The aim is to find the biaxial strain in the (100) plane giving TaNbO5 (P2/m) a mean nearest-neighbour distance of 1.9569 Å, accurate to 0.0010 Å. Each run is an r2SCAN calculation in VASP. We can run calculations at -1, -0.5, 0, +0.5 and +1 % and at no other settings.

The first run, at 0 %, gives 1.9521 Å.
The current value is too low. It is known that stretching a crystal usually moves its atoms apart, so +0.5 % is the sensible next step. The run at +0.5 % gives 1.9575 Å.
That is within the tolerance, and the search is complete.
If we interpolate between the runs, exactly 1.9569 Å corresponds to about +0.444 %.